For ZrHf2S6 (C2/m), the biaxial strain in the (001) plane giving a band gap of 1.89 eV, within 0.02 eV, is located through PBE0@PBE calculations in GPAW. All structures had been relaxed with PBE+D3(BJ) before these calculations. Runs are possible only at -4.5, -3, -1.5 and 0 %.

Run 1 is at 0 %: 2.35 eV. The first run already used a setting at the end of the range, and its value came out too high. That leaves only the settings on one side of it, so the next run uses -1.5 %. It gives 2.21 eV.

From a straight line through the last two points, the target lies near -4.9 %. At -4.5 %, the nearest setting, the result is 1.90 eV. With this result inside the tolerance, the search ends. It took three runs.